Aim: a crystal among 14 crystals that contain yttrium with a band gap of 0.50 eV, within 0.10 eV. Method: PBE in Quantum ESPRESSO 7.5, one candidate at a time. From earlier calculations I already have the volume per atom for every candidate:

| candidate | structure | volume per atom (Å³) |
|---|---|---|
| BaYCu2O5 | P4/mmm | 12.8 |
| LiYSO | P3m1 | 17.9 |
| LuYAl2O6 | Fm-3m | 10.0 |
| YVSi2O8 | I-4m2 | 10.9 |
| Y3GaN4 | P-43m | 16.6 |
| YAgO2 | P6_3/mmc | 16.8 |
| YAl2BiO6 | P-3m1 | 12.6 |
| LaY4As5 | R-3m | 25.7 |
| YAlO3 | I4/mcm | 10.3 |
| YScO3 | Pnma | 12.5 |
| YN | WC type | 14.9 |
| YSc2Al2N5 | Cm | 11.1 |
| Y2Al2SiGe | Amm2 | 20.1 |
| Y2ScGaN4 | Cm | 13.0 |

I guide the choice by a trend seen in earlier results for crystals that contain yttrium: those with a larger volume per atom mostly have a smaller band gap.

1. My first calculation is for YSc2Al2N5. It gives 0.62 eV.
2. Too high. The next candidate has a larger volume per atom: YAl2BiO6 (12.6 Å³). The result is 1.97 eV.
3. With YAl2BiO6, the value moved away from the target. This shows that the volume per atom is not the only thing that counts. I continue. Since the result exceeds the target, I choose Y3GaN4, with a larger volume per atom of 16.6 Å³. It yields 0.44 eV.

This crystal is the one I was looking for, so the search ends here.